## Memo: minimum optical phonon frequency requirement and candidate selection among crystals that contain arsenic

Target: a minimum optical phonon frequency of 151.2 cm⁻¹, within 2.0 cm⁻¹, among 8 crystals that contain arsenic. Each candidate is calculated in turn with PBEsol+D3 in GPAW.

Earlier calculations give the volume per atom for every candidate, as listed below.

```json
[
  {"candidate": "GaAs", "structure": "wurtzite", "volume per atom (Å³)": 22.6},
  {"candidate": "AlBAsN", "structure": "R3m", "volume per atom (Å³)": 12.3},
  {"candidate": "AlSbAs2", "structure": "P-4m2", "volume per atom (Å³)": 26.8},
  {"candidate": "GaInAsP", "structure": "P3m1", "volume per atom (Å³)": 23.8},
  {"candidate": "GaAlAs2", "structure": "P-4m2", "volume per atom (Å³)": 22.6},
  {"candidate": "In2BiAs", "structure": "P-4m2", "volume per atom (Å³)": 31.9},
  {"candidate": "Ga2AsP", "structure": "P3m1", "volume per atom (Å³)": 21.4},
  {"candidate": "Al3AsP2", "structure": "P3m1", "volume per atom (Å³)": 21.0}
]
```

Earlier results for crystals that contain arsenic show that those with a larger volume per atom mostly have a lower minimum optical phonon frequency. This guides the choice of candidates.

The first candidate is Al3AsP2, and its minimum optical phonon frequency comes out as 72.4 cm⁻¹. Next, AlBAsN, picked for its smaller volume per atom of 12.3 Å³ because the last value was too low. It returns 152.0 cm⁻¹. That matches the target of 151.2 cm⁻¹, and the search ends after two runs.